### Search among crystals that contain phosphorus for a given density

Which of the 11 crystals that contain phosphorus has a density of 5.5 g/cm³, within 0.1 g/cm³, is found by calculating candidates in turn with LDA in GPAW 26.7.0. For each candidate, the mean atomic mass is already available:

| candidate | mean atomic mass (u) |
|---|---|
| Sr2PI (R-3m) | 83.28 |
| InB2As2P (P3m1) | 52.88 |
| Al3InSbP3 (Pmm2) | 51.31 |
| AlIn5PN5 (P3m1) | 58.51 |
| BaLiP (P-6m2) | 58.41 |
| V2PC (P6_3/mmc) | 36.22 |
| In4SbAsP2 (P-42m) | 89.74 |
| LiZnP (half-Heusler) | 34.43 |
| GaBP2 (P-4m2) | 35.62 |
| CdP4 (P2_1/c) | 47.26 |
| Ga2AsP (R3m) | 61.34 |

For crystals that contain phosphorus, earlier results indicate that the density is mostly higher where the mean atomic mass is higher. The choice of candidates follows this trend.

The search begins with CdP4, which gives 4.0 g/cm³.

The value is below the target. The next candidate, Sr2PI, has a higher mean atomic mass of 83.28 u and yields 4.3 g/cm³.

To raise the result, In4SbAsP2 is taken next, with a higher mean atomic mass of 89.74 u. It gives 5.5 g/cm³.

This is the crystal that was looked for. The search took three runs.